**Finding a crystal with a given band gap among crystals that contain aluminium**

PBEsol calculations in Quantum ESPRESSO 7.5, done one candidate at a time, are used to find which of 11 crystals that contain aluminium has a band gap within 0.070 eV of 0.935 eV. Before these calculations, all structures were relaxed with a different method, PBE.

Each candidate is listed with its mean atomic mass, which is known beforehand.

| candidate | structure | mean atomic mass (u) |
|---|---|---|
| Ta3AlC2 | P6_3/mmc | 99.0 |
| Al2InN3 | Cm | 35.1 |
| GaAl3As4 | P-43m | 56.3 |
| Ta3Al3Ru2 | Pmm2 | 103.2 |
| TiAlCoIr | Pmmm | 81.5 |
| Al3SbAsP | Imm2 | 51.4 |
| Al5GaN6 | R3 | 24.1 |
| ScAl2GaN4 | P4mm | 28.1 |
| Al6SbAs4P | Cm | 51.2 |
| Al2Ni7Sn2 | P-6m2 | 63.8 |
| ScAlGa4In2O12 | P1 | 38.6 |

The choice is guided by earlier results for crystals that contain aluminium, in which a higher mean atomic mass mostly goes with a smaller band gap.

First, Ta3AlC2 is calculated, with a result of 0.000 eV. Because the last result is too low, the next choice is Al2Ni7Sn2, a crystal with a lower mean atomic mass (63.8 u). It gives 0.000 eV. The result lies below the target, so we pick ScAlGa4In2O12, whose mean atomic mass of 38.6 u is lower. Its result is 1.693 eV. We next take Al6SbAs4P, whose mean atomic mass of 51.2 u is closest to the linear estimate of 49.9 u from the last two results. It gives 1.166 eV. From a straight line through the two most recent results, the target corresponds to a mean atomic mass of about 56.7 u. The closest remaining crystal is GaAl3As4 (56.3 u), with a result of 0.949 eV. This matches the target of 0.935 eV within the tolerance, so this crystal is the one we were looking for, found after five runs.